Problem: at which strain along [001] under uniaxial stress does the band gap of MgS (rock salt) reach 3.256 eV, within 0.009 eV? We answer this with calculations using r2SCAN in VASP. The allowed settings are 0, +1, +2 and +3 %, and no others.

The first run is at 0 %. It gives 3.446 eV. The first setting lies at the end of the range. Its value is too high. So the search continues on the one side that is left, with +2 %. This gives 3.317 eV. The linear estimate is +2.9 %. Of the available settings, +3 % is nearest. It yields 3.261 eV. This is within the tolerance. The search ends here.